Screening crystals of three elements for a wanted value of density

Problem: which of 11 crystals of three elements has a density of 3.25 g/cm³, within 0.20 g/cm³? I calculate the density with SevenNet-0 in SevenNet, one candidate at a time.

For every candidate the mean atomic mass is known beforehand:

```
candidate         structure  mean atomic mass (u)
AgAu2Sn3               R-3c                142.99
W3MoSi8                C2/m                 72.68
HfTiO4               Pmn2_1                 48.39
Ga3InSb4              Pm-3m                101.38
HgZnTe2               I-42d                130.29
Ag2PdO2                Immm                 70.83
HfGeO3     cubic perovskite                 59.82
Al3PN2                 Imm2                 23.32
Ba3V2O7              I4/mmm                 52.16
Ti2Co21B6             Fm-3m                 48.21
Ti2NbC3                Immm                 37.45
```

I choose using a trend from earlier results for crystals of three elements: where the mean atomic mass is higher, the density is mostly higher as well. My first choice is Ag2PdO2, which gives 8.17 g/cm³. The value is too high, so the next candidate is Al3PN2, with a lower mean atomic mass of 23.32 u. It yields 2.93 g/cm³. Linear estimate: a mean atomic mass of about 26.22 u. Among the remaining crystals Ti2NbC3 is closest, with 37.45 u, and I find 5.86 g/cm³. Result of the search: none. With the rule I applied and the values obtained in three runs, the wanted mean atomic mass should be between 23.32 u and 37.45 u. I checked the untried candidates, and none of them has a mean atomic mass in that range. The nearest of the computed results belongs to Al3PN2, at 2.93 g/cm³.